The task is to find the strain along [0001] under uniaxial stress at which K2PdC2 (P-3m1) has a minimum direct gap of 1.44 eV, within 0.01 eV. For this, calculations are made with PBE in Quantum ESPRESSO. Calculations can be run only at the following settings: -1.2, 0, +1.2 and +2.4 %.

A value of 1.37 eV is found in the first run, which is made at -1.2 %. The first run was made at an end of the range, and the value obtained was too low. Only the settings on one side therefore remain, so 0 % is tried next. It gives 1.44 eV. The result is close enough to the target, 1.44 eV, and no further runs are needed. In total, two runs were made.